This section finds the thickness of a film with (100) faces giving GeO2 (rutile) a band gap of 2.22 eV, within 0.04 eV, using PBE calculations in VASP 6.6.1. The data set contains runs at 6.7, 11.2, 15.6 and 20.1 Å and at no other settings.

Starting value: 1.63 eV at 15.6 Å. This is too low. A single run does not show which direction raises the value, so a second run is made at 11.2 Å. It gives 1.83 eV. The last step moved in the right direction but not far enough. The next run, at 6.7 Å, gives 2.22 eV. That lies within the tolerance, so no further runs are made.